Using PBEsol in Quantum ESPRESSO, we look for the pressure that gives ZnS (zinc blende) a Debye temperature of 352.74 K, within 0.90 K. For this question the available settings are 0, 2.5, 5, 7.5 and 10 GPa, and the answer must be drawn from among them.

Starting at 0 GPa, we find 355.93 K. A value that is too high at the very edge of the range leaves only one side to search. Of the settings on that side, 5 GPa comes next. It gives 349.24 K. A linear estimate from the last two runs places the target near 2.4 GPa. We take the nearest available setting, 2.5 GPa, and obtain 353.27 K. This is close enough to the target, and no further run is needed.